We sought the biaxial strain in the (10-10) plane at which AlInO3 (R32) had a band gap of 2.344 eV, within 0.004 eV, and answered the question with PBEsol in VASP. Before these calculations, the structures had been relaxed with a different method, PBE. Calculations could be performed at -3.6, -2.4, -1.2 and 0 %, and at these settings alone.

Starting at -3.6 %, the calculation gave 2.353 eV.

The first run used the extreme setting at one end of the available range, and its value was already too high. Only settings on one side of it could therefore bring the value down, and the next run used -2.4 %, which gave 2.344 eV.

This lay within the tolerance of the target, and the search ended there after two runs.